### Screening crystals that contain gallium for a target formation energy

This search covers 12 crystals that contain gallium. It seeks a formation energy of -0.46 eV/atom (tolerance 0.08 eV/atom) and calculates it with PBEsol in VASP 6.6.1 for one candidate at a time.

The table lists the mean nearest-neighbour distance of every candidate, taken from earlier calculations.

```
candidate,mean nearest-neighbour distance (Å)
Al3Ga2SbAs4 (I-4m2),2.49
Ga2CuAsS2 (I-4m2),2.32
YScGaN3 (Imm2),2.19
Sc2Ga3InN6 (R3),1.99
Ga2BSb3 (P3m1),2.46
NbGa2Ru (I-4m2),2.74
Al2GaAs2P (Imm2),2.40
Ga2AsP (Cm),2.38
GaB2Sb3 (Imm2),2.33
GaB2SbN4 (Amm2),1.70
AlGaB2O6 (R32),1.50
KGaSnO4 (P6_3),1.99
```

Guide for crystals that contain gallium, from earlier results: a larger mean nearest-neighbour distance mostly comes with a higher formation energy.

1. For Sc2Ga3InN6, the first candidate, the result is -0.83 eV/atom.
2. Too low, so next is YScGaN3, with its larger mean nearest-neighbour distance (2.19 Å). It comes out at -1.27 eV/atom.
3. This runs against the rule of thumb: YScGaN3 lands further from the target. Mean nearest-neighbour distance is not the only factor. To bring the value up, Al3Ga2SbAs4 follows, whose mean nearest-neighbour distance of 2.49 Å is larger. Result: -0.30 eV/atom.
4. A straight line through the last two results puts the target at a mean nearest-neighbour distance of about 2.44 Å. Of those left, Ga2BSb3 comes nearest (2.46 Å) and gives 0.19 eV/atom.
5. Ga2BSb3 goes the wrong way despite its mean nearest-neighbour distance. Other factors count too, and the search continues. Since the value is too high, we choose Ga2CuAsS2, which has a smaller mean nearest-neighbour distance of 2.32 Å. The calculation yields -0.48 eV/atom.

That matches the target of -0.46 eV/atom, so this is the crystal sought. The search ends after five runs.